The aim is to identify, among 14 crystals of space group Cm, one whose band gap equals 3.29 eV within 0.10 eV. Each candidate is calculated separately in VASP using PBEsol.

The table below shows the formation energy of each candidate, as obtained in earlier calculations.

```
candidate,formation energy (eV/atom)
K2Li3TlI3Br3,-1.44
Cd5SnSeS5,-0.53
Al5GaAs5P,-0.43
Al2Ga3AsP4,-0.45
SnPbTeS,-0.40
Al5In3P8,-0.42
ZrSi2GeO8,-2.53
NbW3Si7Ge,-0.44
CrFeCo2N4,-0.29
CuAu2Sn3,-0.16
Mg2ZrHf2TiO10,-3.31
Ga2CdSnSb4,-0.03
YAl2Ga4InN8,-0.82
TaNbAs2P2,-0.65
```

Among crystals of space group Cm, earlier results indicate that a higher formation energy mostly goes with a smaller band gap. The choice of candidates follows this trend.

1. Calculated first, TaNbAs2P2 gives a band gap of 0.00 eV.
2. Too low. The search turns to Mg2ZrHf2TiO10, whose formation energy of -3.31 eV/atom is lower, and finds 3.34 eV.

This is close enough to the target of 3.29 eV, and the search concludes with this crystal after two runs.